Which pressure gives AlGa3As2N2 (P3m1) the wanted mean nearest-neighbour distance

Finding the pressure at which the mean nearest-neighbour distance of AlGa3As2N2 (P3m1) is 2.0565 Å, within 0.0030 Å, took several PBE calculations in VASP 6.6.1, which I describe below. Runs are possible only at 0, 2.5, 5, 7.5 and 10 GPa, so that is the set of settings to choose from.

At 0 GPa, the first calculation came out at 2.0974 Å. The value so far was too high, and since pressure usually brings the atoms closer together, the next setting had to lie on the side that corrects this. I chose 2.5 GPa, which gave 2.0827 Å.

A straight line through the last two runs reaches the target at about 7.0 GPa, and the nearest setting available is 7.5 GPa, which gave 2.0573 Å. Since this lies within the tolerance, the search was complete after three runs.

The runs I mentioned are gathered in the following table, in the same order as I ran them.

```
pressure (GPa)  mean nearest-neighbour distance (Å)
0                                            2.0974
2.5                                          2.0827
7.5                                          2.0573
```